Among 11 films that contain fluorine, I am looking for one with a minimum direct gap of 6.45 eV, within 0.20 eV. I calculate the minimum direct gap one candidate at a time with PBE in SIESTA.

For each candidate, the mean nearest-neighbour distance from earlier calculations is listed below.

```
candidate	crystal structure	film	mean nearest-neighbour distance (Å)
CaF2(111)	fluorite	12.5 Å	2.3777
Li3Al3Br2F10(110)	–	9 Å, Br at the surface	1.8142
CdF2(111)	fluorite	12.7 Å	2.3777
YF3(10-10)	P-3m1	13.6 Å	2.2254
YOF(0001)	R-3m	12.5 Å	2.3261
PbF2(111)	fluorite	13.8 Å	2.5353
K2NaF3(110)	–	11 Å, Na at the surface	2.4850
LiAlF4(110)	–	9 Å, F at the surface	1.7395
Li3Al3Cl2F10(110)	–	9 Å, Cl at the surface	1.7958
Cs2SiF6(110)	Fm-3m	9.4 Å	2.0414
K2AgF3(110)	–	11 Å, Ag at the surface	2.5415
```

Earlier results for films that contain fluorine show that those with a larger mean nearest-neighbour distance mostly have a smaller minimum direct gap, and I used this to guide my choice.

1. The first calculation, for K2AgF3(110), gives 2.66 eV.
2. The value is below the target. I therefore chose Li3Al3Cl2F10(110), with its smaller mean nearest-neighbour distance of 1.7958 Å, and got 5.25 eV.
3. The value is too low. So the next pick is LiAlF4(110), whose mean nearest-neighbour distance is smaller, at 1.7395 Å. It gives 6.56 eV.

This is the crystal I was looking for, so the search ends after three runs.